Task: find the shear strain between [110] and [001] at which SiO2 (rutile) has a mean nearest-neighbour distance of 1.7598 Å ± 0.0010 Å, using PET-OMat-S in UPET. No setting other than 0, +1.5, +3 and +4.5 % can be run.

The first run, at +3 %, gives 1.7630 Å. Since one run cannot tell which way lowers the value, the next run is at 0 %, giving 1.7734 Å. From a straight line through the last two points, the target lies at about +3.9 %. At +4.5 %, the nearest available setting, the run gives 1.7579 Å. Between the neighbouring settings +3 % and +4.5 % the result passes 1.7598 Å, yet both miss the tolerance. The nearer is +4.5 % at 1.7579 Å, and interpolating between them gives roughly +3.9 %.